Which of 10 single layers has an electron affinity of 4.145 eV, within 0.080 eV? This is answered by calculating the electron affinity of one candidate at a time, with vdW-DF-cx in VASP. Structural relaxation was done beforehand with PBE+D3(BJ), and the values here were calculated on those structures.

Listed below is the band gap for each candidate, known from calculations carried out earlier.

\begin{tabular}{lr}
\hline
candidate & band gap (eV) \\
\hline
Cu2WS4 & 1.6 \\
HfTiN2Cl2 & 1.1 \\
AuBr & 1.8 \\
MoTe4Br & 1.0 \\
WMoSe4 & 1.5 \\
In2S3 & 1.0 \\
In2Cd2O5 & 0.9 \\
ZrHf2Se6 & 0.4 \\
SnSe2 & 0.7 \\
Bi2Te3 & 1.0 \\
\hline
\end{tabular}

Among single layers, earlier results suggest that the electron affinity mostly falls as the band gap rises. The search uses this to choose the next candidate.

1. The first candidate is SnSe2, and its electron affinity comes out as 5.328 eV.
2. The last result is too high, so a crystal with a larger band gap is next: MoTe4Br, whose band gap is 1.0 eV. It gives 4.210 eV.

With this result the search is complete. It took two runs in total.